Crystals of space group C2/m with a specified formation energy

The task is to find, among 11 crystals of space group C2/m, one with a formation energy within 0.100 eV/atom of -2.911 eV/atom. Each candidate requires a separate PW91 calculation in SIESTA 5.4.2. The table lists the mean nearest-neighbour distance of each candidate as obtained in earlier calculations.

| candidate | mean nearest-neighbour distance (Å) |
|---|---|
| Li2ZrNiO4 | 2.07 |
| Ta2Cl | 2.63 |
| Ta2I | 2.76 |
| ScAlSb2O6 | 1.98 |
| Ge8Se5S3 | 2.79 |
| ZrHf5C6 | 2.33 |
| TiZnO3 | 1.95 |
| Al2CoRh | 2.53 |
| Ta2Br | 2.71 |
| Ge6Se5S | 2.81 |
| Lu2O3 | 2.20 |

The choice is guided by earlier results for crystals of space group C2/m, in which a larger mean nearest-neighbour distance was mostly accompanied by a higher formation energy.

The first candidate is Lu2O3, with a formation energy of -3.617 eV/atom. Since the value lies below the target, Al2CoRh is chosen for its larger mean nearest-neighbour distance of 2.53 Å. It yields -0.466 eV/atom. A straight line through the last two results puts the target at a mean nearest-neighbour distance of about 2.27 Å. Of the crystals left, ZrHf5C6 comes nearest, with 2.33 Å, and gives -1.038 eV/atom. The closest result, -3.617 eV/atom, belongs to Lu2O3. According to the results and the rule that guided the search, the wanted crystal should have a mean nearest-neighbour distance of at least 2.20 Å and at most 2.33 Å. Since no untried candidate lies in this range, the search ends here, after three runs.